Searching crystals that contain tin for a crystal of given effective electron mass

Which of 10 crystals that contain tin has an effective electron mass of 0.53 mₑ, within 0.03 mₑ? The effective electron mass is computed one candidate at a time with RPBE in VASP. The crystal structures used here were relaxed with PBE first. The band gap of every candidate is already known from previous calculations:

| candidate | structure | band gap (eV) |
|---|---|---|
| Ca2ZrSnO6 | Amm2 | 3.0 |
| SiGe4SnN8 | I-4 | 1.5 |
| Si3SnO8 | C2 | 3.6 |
| Ge2SnN4 | I-42d | 0.9 |
| Cd4SiGeSn2O12 | R-3 | 1.0 |
| Ca2HfSnO6 | Amm2 | 3.1 |
| Ba2ZrSnO6 | Fm-3m | 3.7 |
| Ba2SrSn3O9 | Cmmm | 0.7 |
| ZrHf2Si4SnO16 | Immm | 2.2 |
| Hf2SiSnO8 | Pmm2 | 3.4 |

Earlier results for crystals that contain tin show that a larger band gap mostly goes with a larger effective electron mass, which guides the choice here.

SiGe4SnN8 goes first and gives an effective electron mass of 0.20 mₑ. Fell short. Next, Ca2ZrSnO6, whose band gap is larger at 3.0 eV, gives 0.52 mₑ. So this one matches 0.53 mₑ, and the search ends here.